Finding the thickness of a hydrogen-capped film with (110) faces at which SnC (zinc blende) has the desired electron affinity

For SnC (zinc blende), the thickness of a hydrogen-capped film with (110) faces is sought at which the electron affinity equals 2.433 eV to within 0.020 eV. The calculations use HSE06@PBE in GPAW. The structures used were those relaxed previously with r2SCAN, a separate method. Runs may be made at 5.4, 7.2, 9 and 10.8 Å. No other settings are possible.

The first run, at 7.2 Å, gives 2.098 eV. This is too low. One run does not show which direction to take, so a second run is made at 9 Å. It gives 2.424 eV. The result lies within the tolerance of the target value, so the search is complete after two runs.